For Si2GeO6 (C222), I want to know at which pressure the band gap equals 6.51 eV to within 0.01 eV. I run GPAW 26.7.0 with HSE06@PBE at a series of settings to find out. Before these calculations, the structures had been relaxed with PBE. For this question I am limited to the settings 0, 2, 4, 6 and 8 GPa, and I cannot place runs between them.

My first calculation was at 0 GPa. The result is 6.41 eV. First run: extreme setting, value too low. Remaining settings lie on one side. Run at 4 GPa gives 6.59 eV. On a linear estimate through the last two runs, the target lies at about 2.2 GPa. I used 2 GPa, the nearest available, and obtained 6.51 eV. With that, the target of 6.51 eV is met within the tolerance, after three runs in total.